**Finding the share of Te replaced by S that gives HgTe (zinc blende) a chosen density**

At which share of Te replaced by S does the density of HgTe (zinc blende) come to 7.560 g/cm³, within 0.010 g/cm³? We answer this with PET-OMat-S+D3(BJ) calculations in UPET. We can run the calculation at 0, 25, 50, 75 and 100 %, and at no other setting.

The search begins at 50 %. This gives 7.660 g/cm³. The value is too high. With one run, the direction is unclear. We add a run at 75 %, with result 7.566 g/cm³. This matches the target of 7.560 g/cm³ within the tolerance. The search ends after two runs.